Among 14 crystals of space group P-1, one with a band gap of 3.950 eV to within 0.100 eV is sought. Each candidate in turn is calculated with PBEsol in Quantum ESPRESSO.

Below, each candidate is listed with its mean atomic mass, which is already known.

```
candidate,mean atomic mass (u)
Ga3PN2,44.69
Mg2ZnCoF8,27.08
KLi3GeO4,21.84
ZrHfSn2O8,52.93
TiTaNbVSe8,83.70
Ca4HfN4,43.87
Sn3TeSeS2,89.55
Li4GeO4,18.27
W3Mo,161.87
La4ScIn3O12,56.85
Ir2WMoO8,66.02
Si2GeSnO8,31.29
Ga8GeSnO16,38.66
YSc6GaN8,33.78
```

Previous results for crystals of space group P-1 show mean atomic mass and band gap mostly moving in opposite directions, those with a higher mean atomic mass having a smaller band gap. This guides the selection.

1. Ga8GeSnO16 is taken first, with a result of 2.177 eV.
2. Since the value is too low, Li4GeO4 is chosen next for its lower mean atomic mass of 18.27 u. It yields 3.990 eV.

The value matches 3.950 eV within the tolerance, so this is the crystal sought.